Which of 15 crystals of three elements has an effective hole mass of 4.70 mₑ, within 0.08 mₑ? I calculate the effective hole mass with PBE in Quantum ESPRESSO 7.5, one candidate at a time. From earlier calculations I already know the minimum direct gap of each candidate:

| candidate | minimum direct gap (eV) |
|---|---|
| HfSi3C4 (P3m1) | 0.958 |
| Be4CdSe5 (I-4m2) | 2.258 |
| Hf3Ge3N8 (P-6) | 1.507 |
| Si5GeN8 (Pm) | 4.081 |
| Al6GaAs7 (R3m) | 1.192 |
| TaCu3Te4 (P-43m) | 1.567 |
| Zr3Hf2O10 (R-3m) | 3.688 |
| YTaO4 (I4_1/amd) | 4.447 |
| Rb4Br3Cl (Pm-3m) | 4.319 |
| MgZn4O5 (I-4m2) | 1.054 |
| BaCO3 (Pnma) | 4.368 |
| V3Bi3N8 (Pm) | 0.793 |
| ZrSi2C3 (P6_3mc) | 0.670 |
| NaInSe2 (R-3m) | 1.114 |
| ZnSiN2 (R-3m) | 2.722 |

Earlier results for crystals of three elements show that those with a larger minimum direct gap mostly have a larger effective hole mass. I use this to guide my choice.

1. I begin the search with ZnSiN2 and obtain an effective hole mass of 0.68 mₑ.
2. The result lies below the target. Next I take BaCO3, with a larger minimum direct gap of 4.368 eV, and obtain 2.31 mₑ.
3. The value falls short of the target, so I move to YTaO4, whose minimum direct gap of 4.447 eV is larger. The calculation gives 4.67 mₑ.

That matches the target of 4.70 mₑ, and I stop after three runs.